### Identifying a crystal with a given density among crystals that contain hafnium

We search 16 crystals that contain hafnium for one with a density of 11.7 g/cm³ to within 0.3 g/cm³. Candidates are calculated one after another using MACE-MPA-0 in MACE.

As a guide, the known values of the mean atomic mass are listed below for each candidate.

| candidate | structure | mean atomic mass (u) |
|---|---|---|
| HfTiO4 | I4_1/a | 48.39 |
| Hf2Ti2CN | P2 | 79.79 |
| HfCd2SiO6 | Cm | 52.74 |
| Ba2SrHf3O9 | P-3m1 | 69.45 |
| Hf2AlCuO6 | R3 | 54.35 |
| Zr3HfO8 | P4/mmm | 48.35 |
| HfSi3O8 | R3m | 32.56 |
| HfCo3Si4 | Pm | 58.45 |
| MgHfTa2O8 | P2 | 57.72 |
| Hf3Si2Ge2SnO16 | Pmm2 | 46.32 |
| Hf3MoC2N2 | P4mm | 85.43 |
| Ca2ZrHfO6 | P4mm | 44.59 |
| MgHfN2 | I-42d | 57.70 |
| MgHfAl2O6 | Pmma | 35.28 |
| HfNbCN | P-6m2 | 74.35 |
| HfTaNi6 | P-6m2 | 88.95 |

The choice of the next candidate follows a tendency seen in earlier results for crystals that contain hafnium, where a higher mean atomic mass mostly goes with a higher density.

1. The first candidate is Hf2Ti2CN, with a density of 9.2 g/cm³.
2. This is too low, so a crystal with a higher mean atomic mass comes next: HfTaNi6, whose mean atomic mass is 88.95 u. It gives 11.7 g/cm³.

This crystal matches the target of 11.7 g/cm³ within the tolerance and is the one that was looked for.